## Biaxial strain in the (100) plane needed to reach a target strain normal to the plane in ScAlO3 (Cm)

At which biaxial strain in the (100) plane does the strain normal to the plane of ScAlO3 (Cm) reach −0.871 %, within 0.200 %? This is answered here by calculations with PET-OMat-S+D3(BJ) in UPET. Calculations are available only at the following settings: -1.5, -0.75, +0.75 and +1.5 %.

At +1.5 %, the starting point, the result is −1.821 %. The value so far is too low. Since a crystal that is stretched in a plane usually gets thinner across it, the next setting to try is +0.75 %, which gives −0.892 %. This is within the tolerance, so the search ends here.